**Which of the crystals that contain lead has the required formation energy?**

We are given 11 crystals that contain lead and wish to find one whose formation energy lies within 0.10 eV/atom of −0.56 eV/atom. The formation energy is computed for a single candidate at a time, with RPA@r2SCAN in VASP. Before these calculations were made, each structure was relaxed using r2SCAN. The table lists the candidates together with their mean atomic masses, which are already known.

```
candidate	mean atomic mass (u)
NbRhPb (half-Heusler)	134.34
CdPbSe2 (P4/mmm)	119.39
CaGe2PbO6 (Fm-3m)	48.85
BaPb2 (CdI2 type)	183.91
Ba2ZrPbO6 (Fm-3m)	66.91
Sr3PbO4 (Pm-3m)	66.76
Pb2SeS (R-3m)	131.36
PbSe (CsCl type)	143.09
PbTiO3 (cubic perovskite)	60.61
PtPb2 (fluorite)	203.16
HfPbO3 (cubic perovskite)	86.74
```

Previous results for crystals that contain lead suggest that a higher mean atomic mass generally accompanies a higher formation energy. The choice of candidate is guided by this.

1. The search opens with PbTiO3, which gives −2.47 eV/atom.
2. That is too low, so we turn to a crystal with a higher mean atomic mass: PbSe, whose mean atomic mass is 143.09 u. It gives −0.41 eV/atom.
3. A straight line through the last two results puts the target at a mean atomic mass of about 137.08 u. Of the candidates left, NbRhPb (134.34 u) comes nearest, and it gives −0.23 eV/atom.
4. With NbRhPb the value has moved the wrong way, which shows that the mean atomic mass is not the only factor. We carry on with the search. To bring the value down, we move to CdPbSe2, whose mean atomic mass of 119.39 u is lower. Its result is −0.56 eV/atom.

With this result we have found the crystal sought, and the search ends.